We want to find the pressure at which the lattice parameter c of NaZnSb (P4/nmm) reaches 7.209 Å, within 0.010 Å. We answer this with calculations using PET-MAD-S 1.6 in UPET 0.3.1. The runs are limited to 0, 1, 2 and 3 GPa.

At 3 GPa, the first run gives 7.069 Å. The result was too low, so the setting had to change. From physics, pressure usually shortens the lattice parameters. This points to 1 GPa, which gave 7.212 Å. So the target of 7.209 Å is met within the tolerance. It took two runs.